I want to find the number of layers at which SnO (P4/nmm) has an ionisation energy of 4.52 eV, within 0.06 eV. For this I use PBE+D3(BJ) in Quantum ESPRESSO 7.5. Runs are possible at 1, 2, 3 and 4 layers, and at no other settings.

To start, I take 3 layers and get 4.29 eV.

So far the result is too low, but one point alone does not show the direction. At 2 layers I obtain 4.53 eV. This is close enough. The answer is 2 layers, where the value is 4.53 eV.